At which pressure does LaScO3 (R-3c) have a volume per atom of 12.73 Å³? We accept a deviation of 0.02 Å³. The calculations use LDA in VASP 6.6.1. You can run the calculation at 0, 2, 4 and 6 GPa, but at no other setting.

The search starts at 4 GPa, with a result of 12.46 Å³. The current value is too low. Because pressure lowers the volume per atom, the next setting is 2 GPa. This run gives 12.60 Å³. We draw a straight line through the last two results. It meets the target at about 0.1 GPa. We run at 0 GPa, the closest setting we have, and get 12.74 Å³. The result is within the tolerance. The search is done.